For BaSn2PbO6 (Amm2), the strain normal to the plane is to be brought to 0.70 %, within 0.07 %, by choosing the biaxial strain in the (001) plane. Calculations with PBEsol in the unnamed plane-wave code at different settings settle the question. Here the available settings are -1, -0.5, +0.5 and +1 %, and results exist for no others.

The search opens with a run at +0.5 %, which gives −0.34 %.

We know that a crystal that is stretched in a plane usually gets thinner across it. With the value so far too low, this tells us to continue with −1 %, and that run yields 0.70 %.

At −1 % we obtain 0.70 %, close enough to 0.70 %, so the search is complete after two runs.